## Finding the share of Ge replaced by Ga at which WMoSi2Ge2 (P4mm) reaches a set lattice parameter c

Using PBEsol in GPAW 26.7.0, runs at several settings of share of Ge replaced by Ga are made until the lattice parameter c of WMoSi2Ge2 (P4mm) lies within 0.003 Å of 8.030 Å. Only the following settings are available: 0, 6.25, 12.5 and 25 %.

To begin, 0 % is tried, giving 8.011 Å.

Result of the first run: too low, at an extreme setting. That leaves the settings on one side only. Next: 6.25 %, which gives 8.028 Å. Here the result meets the target of 8.030 Å within the tolerance, and the search is finished.